Question: which of the 10 crystals that contain oxygen has an effective hole mass of 0.6 mₑ, within 0.1 mₑ? I calculate the effective hole mass with PBE+D3(BJ) in GPAW, one candidate at a time. Before these calculations I had relaxed all crystal structures with PBEsol.

Earlier calculations give the following band gap for the candidates:

| candidate | structure | band gap (eV) |
|---|---|---|
| Si2N2O | Cmc2_1 | 5.2 |
| MgZnGe2O6 | R3 | 3.0 |
| CdCO3 | R-3c | 2.9 |
| SiCO4 | C222_1 | 6.7 |
| SrSb2O6 | P-31m | 3.0 |
| LiCu3O2 | R-3m | 1.3 |
| MgZnSn2O6 | R3 | 2.0 |
| Mg2GeH2O5 | Imm2 | 3.8 |
| AlGaO3 | Cm | 3.3 |
| NaCu3O2 | R-3m | 1.3 |

Among crystals that contain oxygen, a larger band gap has mostly gone with a larger effective hole mass in earlier results, so I let the band gap guide my choice. I begin with SrSb2O6 and get 3.7 mₑ. The result is too high. Next is LiCu3O2, with a band gap of 1.3 eV, which is smaller. It gives 0.5 mₑ. This crystal meets the target of 0.6 mₑ, and the search is over.